The mean nearest-neighbour distance of AlPb (C2/m) depends on the thickness of a film with (100) faces. We look for the setting that gives 2.967 Å, within 0.003 Å. Each run uses EAM in LAMMPS. Our data set gives results at 5.3, 10.6, 15.8 and 21.1 Å only.

The first run, at 21.1 Å, gives 2.977 Å. The first run used a setting at one end of the range and gave a value that is too high. Only settings on one side remain. The next run therefore uses 10.6 Å, which gives 2.961 Å. The target falls between the runs at 10.6 Å and 21.1 Å. We test 15.8 Å in between. The result is 2.969 Å. We are within the tolerance now, and the search stops after three runs.